# Locating the pressure at which Cu2NF (P-4m2) reaches a set volume per atom

We search for the pressure that brings the volume per atom of Cu2NF (P-4m2) to 11.014 Å³, allowing 0.060 Å³, using r2SCAN+rVV10 in VASP. The available runs cover 0, 5, 10 and 15 GPa and no other settings.

We start at 10 GPa and obtain 10.624 Å³. So far the result is too low. It is known that pressure lowers the volume per atom. This points to 5 GPa as the next setting, which yields 10.995 Å³. That meets the target of 11.014 Å³ within the tolerance. The search ends after two runs.